Search for a target Young's modulus among crystals of space group P6/mmm

For 15 crystals of space group P6/mmm, the question is which one reaches a Young's modulus of 107.26 GPa within 20.00 GPa. One candidate after another is calculated with PET-OMAD-S, using UPET 0.3.1.

Known from earlier calculations, the mean nearest-neighbour distance of the candidates is as follows.

```
candidate  mean nearest-neighbour distance (Å)
Hf3TiB8                                  2.005
HfB2                                     2.037
HfTi3B8                                  1.954
SrGa2Ag3                                 2.790
TiB2                                     1.949
LaAg3Si2                                 2.725
LaCu5                                    2.576
LiZn2                                    2.546
WSe3                                     2.452
ZrBe5                                    2.240
ZrB2                                     2.057
YH2Cl                                    2.298
WS3                                      2.327
NaZn2                                    2.744
YRu3B2                                   2.309
```

Guided by earlier results for crystals of space group P6/mmm, in which a larger mean nearest-neighbour distance mostly came with a lower Young's modulus, the search picks its candidates accordingly. The first candidate is LiZn2, with a calculated Young's modulus of 79.14 GPa. Because the last result is too low, WSe3 is chosen next for its smaller mean nearest-neighbour distance, 2.452 Å. It yields 71.96 GPa. For WSe3, the result departs from the target instead of approaching it, so the mean nearest-neighbour distance alone does not decide the outcome. The search goes on. Since the result falls short of the target, the next candidate is WS3, with a smaller mean nearest-neighbour distance of 2.327 Å. Its result is 98.11 GPa. Since its value falls within the tolerance, this crystal is the one sought.